## Determination of the strain along [1-100] under uniaxial stress that yields a prescribed density in Hf2Ti2WC5 (R3m)

At which strain along [1-100] under uniaxial stress does the density of Hf2Ti2WC5 (R3m) come to 10.323 g/cm³, within 0.007 g/cm³? This is determined below with PBE in CP2K. The settings considered here are restricted to 0, +0.75, +1.5 and +2.25 %.

The first run, at 0 %, yields 10.417 g/cm³. It is known that stretching a crystal usually lowers its density. With the current value too high, the calculation was therefore repeated at +0.75 %, which yielded 10.372 g/cm³.

From a straight line through the two most recent results, the target is expected at about +1.57 %. The run is made at +1.5 %, the nearest available setting, and gives 10.326 g/cm³. The target is thus reached within the tolerance, and the search was completed after three runs.